How to screen crystals that contain barium for a target maximum zone-centre phonon frequency without LO shift

Using SevenNet-0 in SevenNet 0.13.0, we will calculate the maximum zone-centre phonon frequency without LO shift of 12 crystals that contain barium one by one until we find one at 678.56 cm⁻¹, allowing a deviation of 20.00 cm⁻¹. The table below collects the bulk modulus for all candidates, known from earlier calculations.

| candidate | bulk modulus (GPa) |
|---|---|
| Ba2LiAlO4 (P4/mmm) | 78 |
| BaScNbSnO6 (R3m) | 112 |
| BaSnSO2 (P4/mmm) | 101 |
| BaLiBi (P-62m) | 25 |
| Ba3Ti2SnO9 (P-3m1) | 155 |
| Ba2TaAlO6 (P4/mmm) | 149 |
| BaIn2AuGe (I4mm) | 39 |
| Ba2TaSnO6 (P4/mmm) | 95 |
| BaSr2Hf3O9 (P4/mmm) | 166 |
| BaMnCoGe2 (Fdd2) | 55 |
| Ba2NbInO6 (P4/mmm) | 128 |
| BaHf2PbO6 (P4/mmm) | 165 |

What do earlier results for crystals that contain barium tell us? Mostly, a higher bulk modulus goes together with a higher maximum zone-centre phonon frequency without LO shift, and we will let this guide the choice. Starting with BaIn2AuGe, the calculation yields 132.15 cm⁻¹. This is too low, so a crystal with a higher bulk modulus is taken next: Ba2TaAlO6, with 149 GPa. It gives 665.83 cm⁻¹. Here we have found the crystal we wanted, after two runs.